### Screening of films that contain nitrogen for a target ionisation energy

The task is to find which of 9 films that contain nitrogen has an ionisation energy of 4.7 eV, within 0.1 eV. Single-candidate runs with LDA in SIESTA are used.

Table: mean nearest-neighbour distance of the candidates, from earlier calculations.

| candidate | crystal structure | film | mean nearest-neighbour distance (Å) |
|---|---|---|---|
| ZnSnN2(11-20) | R3m | 5.1 Å | 1.9544 |
| Si3N4(0001) | P6_3/m | 5.9 Å | 1.6593 |
| Al4PN3(11-20) | P3m1 | 4.9 Å | 1.8908 |
| ScInN2(11-20) | P3m1 | 7.1 Å | 2.0434 |
| ZnSiN2(11-20) | P3m1 | 9.1 Å | 1.7550 |
| Al2Ga3N5(110) | – | 8 Å, Al at the surface | 1.9877 |
| Sc5InN6(100) | C2/m | 6.8 Å | 2.1915 |
| ScN(11-20) | P6_3/mmc | 9.2 Å | 2.0652 |
| ZrSiN2F2(010) | – | 7 Å, F at the surface | 1.7453 |

Trend for films that contain nitrogen from earlier results: larger mean nearest-neighbour distance, mostly lower ionisation energy. The search follows this trend.

Run 1: Al4PN3(11-20), ionisation energy 5.2 eV. The value is above the target. The next candidate, Al2Ga3N5(110), has a larger mean nearest-neighbour distance (1.9877 Å) and gives 4.7 eV. This is within the tolerance of the target, so this crystal is the one sought.